This section searches 12 crystals of space group P4/mmm for one with a mean nearest-neighbour distance of 2.34 Å to within 0.04 Å, calculating the mean nearest-neighbour distance of each candidate in turn with PET-OMat-S in UPET 0.3.1. The following table gives the mean atomic mass, known beforehand, for every candidate.

```json
[
  {"candidate": "PtPb3TeSe3", "mean atomic mass (u)": 147.6},
  {"candidate": "NiSnPF", "mean atomic mass (u)": 56.8},
  {"candidate": "VGaPb2O6", "mean atomic mass (u)": 63.1},
  {"candidate": "HfNbN2", "mean atomic mass (u)": 74.9},
  {"candidate": "CsNaAu2", "mean atomic mass (u)": 137.5},
  {"candidate": "Rb2InAuI6", "mean atomic mass (u)": 124.4},
  {"candidate": "ZrHfSiC", "mean atomic mass (u)": 77.5},
  {"candidate": "ZnFe2Ge", "mean atomic mass (u)": 62.4},
  {"candidate": "ZnCoGe2S4", "mean atomic mass (u)": 49.7},
  {"candidate": "GaTlAs2", "mean atomic mass (u)": 106.0},
  {"candidate": "La2NbZnO6", "mean atomic mass (u)": 53.2},
  {"candidate": "Al2Mo", "mean atomic mass (u)": 50.0}
]
```

Among crystals of space group P4/mmm, a higher mean atomic mass mostly goes with a larger mean nearest-neighbour distance, according to earlier results. The choice of the next candidate follows this trend.

First, Rb2InAuI6 is calculated, giving 3.17 Å.

This is too high, so a crystal with a lower mean atomic mass is next: ZnCoGe2S4, with a mean atomic mass of 49.7 u. It gives 2.31 Å.

With a deviation from 2.34 Å inside the tolerance, this crystal is the one sought.